Which of 11 films that contain indium has a surface energy of 0.91 J/m², within 0.03 J/m²? Candidates are calculated one by one with MACE-MPA-0+D3(BJ) in MACE. Mean nearest-neighbour distance of the candidates, from earlier calculations:

| candidate | crystal structure | film | mean nearest-neighbour distance (Å) |
|---|---|---|---|
| InCuSeS(010) | Cc | 4.1 Å | 2.343 |
| In2SbAs(11-20) | R3m | 4.5 Å | 2.667 |
| ScInO3(10-10) | P6_3/mmc | 6.0 Å | 2.077 |
| Ga2In3As3P2(11-20) | R3m | 8.4 Å | 2.466 |
| Al4InSb4P(100) | I-4 | 9.6 Å | 2.566 |
| InSe(001) | Pnnm | 10.3 Å | 2.622 |
| Al2InP2N(11-20) | P3m1 | 7.5 Å | 2.156 |
| GaInSb2(11-20) | R3m | 4.5 Å | 2.682 |
| YSc2In3N6(100) | C2/m | 9.8 Å | 2.182 |
| GaIn2P3(11-20) | P3m1 | 8.1 Å | 2.434 |
| AlInCu2O4(10-10) | P-3m1 | 5.3 Å | 1.884 |

Earlier results for films that contain indium show that a larger mean nearest-neighbour distance mostly comes with a lower surface energy. This guides the choice of candidate. Starting with YSc2In3N6(100), the surface energy comes out as 2.39 J/m². This is too high, so a crystal with a larger mean nearest-neighbour distance comes next: GaInSb2(11-20), whose mean nearest-neighbour distance is 2.682 Å. It gives 0.52 J/m². Straight-line estimate for mean nearest-neighbour distance: 2.578 Å. Of the remaining crystals, Al4InSb4P(100) (2.566 Å) comes closest. Result 0.92 J/m². This crystal is the one the search was looking for.